To find the pressure giving ScGa3N4 (P-6m2) a lattice parameter a of 3.4623 Å (tolerance 0.0010 Å), a series of PBE calculations was carried out in Quantum ESPRESSO. Results can only be obtained for 0, 1.5, 3, 4.5 and 6 GPa.

At 0 GPa, the first calculation gives 3.4770 Å.

At this stage the result is too high. It is known that pressure usually shortens the lattice parameters, so the search moved to 3 GPa, which gave 3.4627 Å.

That is close enough to the target of 3.4623 Å, and the search stops after two runs.